**Setting the biaxial strain in the (001) plane to reach a chosen isotopically pure lattice thermal conductivity at 300 K in CaClF (P4/nmm)**

The task is to set the biaxial strain in the (001) plane so that the isotopically pure lattice thermal conductivity at 300 K of CaClF (P4/nmm) is 4.2 W/(m K), give or take 0.1 W/(m K). We use PBEsol calculations in VASP. The runs are limited to -3, -1.5, 0, +1.5 and +3 %.

We begin with a run at 0 %. It gives 3.5 W/(m K). This is too low. One run does not show which way to go. So we make a second run at +3 %. It gives 2.3 W/(m K).

We draw a straight line through the last two results. It meets the target at about -1.8 %. So we run at -1.5 %, the closest available setting, and get 4.2 W/(m K). That is close enough to the target of 4.2 W/(m K). The search stops here.